### Value of the share of Ge replaced by Si for a chosen volume per atom in ZnGeN2 (Pna2_1)

For ZnGeN2 (Pna2_1), the share of Ge replaced by Si is sought at which the volume per atom comes to 10.52 Å³ within 0.05 Å³. The runs use PBEsol in VASP 6.6.1. Calculations are available only at the following settings: 0, 25, 50, 75 and 100 %.

The first run, at 0 %, gives 11.33 Å³.

Because the first setting lay at the limit of the range and the value came out too high, only one side is left to search. The run at 25 % gives 11.05 Å³.

A straight line through the last two runs reaches the target at about 72 %. The nearest available setting, 75 %, gives 10.53 Å³.

This meets the target of 10.52 Å³: 75 % gives 10.53 Å³, after three runs.